**LuTaO4 (P-4m2): adjusting pressure to reach a prescribed density**

The aim is to find the pressure at which the density of LuTaO4 (P-4m2) reaches 10.69 g/cm³, within 0.02 g/cm³. This is determined by a series of PET-MAD-S 1.6 calculations in UPET. Within this study, a crystal can be evaluated at 0, 3, 6 and 9 GPa only.

The first run, at 0 GPa, gives 10.53 g/cm³. The result up to this point is too low. Given that pressure raises the density, the setting 6 GPa is examined next. It gives 10.86 g/cm³. A straight line through the last two results reaches the target at about 2.9 GPa. The nearest available setting, 3 GPa, gives 10.70 g/cm³. This is within the tolerance around the target, and no further runs are needed. The search required three runs in total.